Here it is shown how one of 9 crystals that contain phosphorus can be found with a density within 0.400 g/cm³ of 2.494 g/cm³. Each calculation is made with r2SCAN-L in VASP 6.6.1 and covers a single candidate. Before the search is started, the mean atomic mass is known for every candidate, as shown below.

| candidate | structure | mean atomic mass (u) |
|---|---|---|
| AlP | WC type | 28.98 |
| WP | WC type | 107.41 |
| In4PN3 | P3m1 | 66.53 |
| CrMoP2 | P-6m2 | 52.47 |
| MoP | P6_3/mmc | 63.46 |
| B3Sb2P | Cmc2_1 | 51.15 |
| AlGa2InP4 | P-42m | 50.64 |
| W3PN2 | R32 | 101.75 |
| PNO | I2_12_12_1 | 20.33 |

The choice of candidates can be guided by earlier results for crystals that contain phosphorus. In those, the density was mostly higher when the mean atomic mass was higher.

1. First, MoP is calculated, and a value of 7.210 g/cm³ is found.
2. A lower mean atomic mass should bring the value down, so PNO is chosen, with 20.33 u. Its result is 2.735 g/cm³.

The target, 2.494 g/cm³, is met within the tolerance, so the search ends with this crystal after two runs.